The aim is to find, by calculation with PET-OMat-S in UPET, the strain along [010] under uniaxial stress for which the volume per atom of TaRe (Cmmm) equals 16.52 Å³ within 0.01 Å³. Calculations are available at -0.5, 0, +0.5 and +1 % and at no other settings.

The first run, at 0 %, gives 16.45 Å³. The value so far is too low. Since stretching a crystal usually gives it more volume, the next setting is +1 %, which gives 16.51 Å³. This meets the target: at +1 %, the value is 16.51 Å³, after two runs in total.